## Finding a crystal with a given lattice parameter a among crystals of space group Pm-3m that contain carbon

Target: a lattice parameter a of 4.4628 Å, within 0.0400 Å, from a pool of 14 crystals of space group Pm-3m that contain carbon. Each run covers one candidate, using PET-MAD-S 1.6 in UPET. The table below lists the mean atomic mass of each candidate, which is already known.

```
candidate,mean atomic mass (u)
MgNi3C,42
Sc3GaC,43
Mg3GaC,31
La3PbC,127
Sc3InC,52
V3WC4,48
Hf3NbC4,85
Hf4CN3,96
Hf3TaC4,96
La3YC,104
Nb4C3N,53
Hf4BC3,95
Ti4CN3,31
Sc3SnC,53
```

Among crystals of space group Pm-3m that contain carbon, a higher mean atomic mass has mostly gone with a larger lattice parameter a in earlier results, and the search uses this as a guide. For Ti4CN3, the first candidate, the result is 4.2669 Å. With the result too low, we turn to Sc3GaC, which has a higher mean atomic mass (43 u). Result: 4.4563 Å. With this result, the crystal that was looked for is found after two runs.